# Finding the share of Al replaced by B that gives AlInSbP (P3m1) its target volume per atom

We want the share of Al replaced by B at which the volume per atom of AlInSbP (P3m1) comes to 28.3 Å³, give or take 0.3 Å³. Calculations with PET-OMat-S in UPET should tell us. We can run the calculations at 0, 33.3, 66.7 and 100 % and at no other settings.

The first run, at 100 %, gives 22.3 Å³. Too low at the very first setting, which was already at the edge of the range. So the search can only continue on one side, and 66.7 % is the next stop. It returns 24.1 Å³. We are heading the right way, just not far enough yet. At 33.3 % the result is 26.1 Å³. The step helped but did not reach the target, so the next run goes further, to 0 %. It comes out at 28.2 Å³. Good enough: it is inside the tolerance band around 28.3 Å³, so no further runs are needed.

For reference, here are all the runs described above, in the order they were made:

```json
[
  {"share replaced (%)": 100, "volume per atom (Å³)": 22.3},
  {"share replaced (%)": 66.7, "volume per atom (Å³)": 24.1},
  {"share replaced (%)": 33.3, "volume per atom (Å³)": 26.1},
  {"share replaced (%)": 0, "volume per atom (Å³)": 28.2}
]
```